Which of 10 crystals of space group Cm has a formation energy of -1.157 eV/atom, within 0.050 eV/atom? The formation energy is calculated with PBE in the unnamed plane-wave code, one candidate at a time. The table lists the volume per atom of each candidate, as obtained in earlier calculations.

```
candidate      volume per atom (Å³)
Zn4Cd2Te3S3                    26.5
ScAl2GaIn2N6                   13.2
Ge2SnTe2S                      27.7
Mg2SiGeSn2O10                  11.9
YAlInN3                        14.6
Al8Cu4AgIr3                    15.2
Si4Ge2SnC                      20.0
MgHgS2                         24.9
Sc3AlGa2N6                     12.7
MnCrCd2Pt2                     20.3
```

The choice is guided by earlier results for crystals of space group Cm: where the volume per atom is larger, the formation energy is mostly higher as well.

1. The search starts with MnCrCd2Pt2, whose formation energy comes out as 0.058 eV/atom.
2. Too high, hence a smaller volume per atom. Sc3AlGa2N6, at 12.7 Å³, gives -1.142 eV/atom.

This crystal meets the target -1.157 eV/atom within the tolerance and ends the search after two runs.